Finding the biaxial strain in the (001) plane that gives Si2Ge (C2/m) the wanted volume per atom

For Si2Ge (C2/m), the biaxial strain in the (001) plane is varied until the volume per atom is 20.38 Å³ within 0.07 Å³. Each run is a Tersoff calculation in LAMMPS 22 Jul 2025. Calculations are available at -4.5, -3, -1.5 and 0 % and at no other settings.

The first run, at −4.5 %, gives 19.50 Å³.

Current result too low, and stretching a crystal usually gives it more volume, so the search moves to −3 %. Result: 19.93 Å³.

By a straight line through the last two points, the target lies at about −1.4 %. The run at −1.5 %, the closest setting available, gives 20.38 Å³.

Target reached within the tolerance after three runs, so no further runs are needed.